For Ga2PN (P4/mmm), the Fermi velocity depends on the biaxial strain in the (001) plane. We look for the setting that gives 5.65 ×10⁵ m/s, within 0.05 ×10⁵ m/s, using r2SCAN in the unnamed plane-wave code. The available settings are limited to -2.4, -1.2, 0, +1.2 and +2.4 %. Other settings cannot be computed.

We start at 0 %. The result is 5.37 ×10⁵ m/s. Too low. Since one run gives no direction, the next run is at +2.4 %, and it yields 4.84 ×10⁵ m/s. Drawing a straight line through the last two results, we expect the target near -1.3 %. We run at -1.2 %, the closest setting available, and obtain 5.55 ×10⁵ m/s. The direction was right and the step too short. A run further on, at -2.4 %, gives 5.78 ×10⁵ m/s. We have now tried -2.4 % and -1.2 %, which sit next to each other among the settings. Their results lie on either side of 5.65 ×10⁵ m/s, but neither is close enough. The best we can report is -1.2 %, with 5.55 ×10⁵ m/s. A straight line between the two points meets the target at roughly -1.7 %.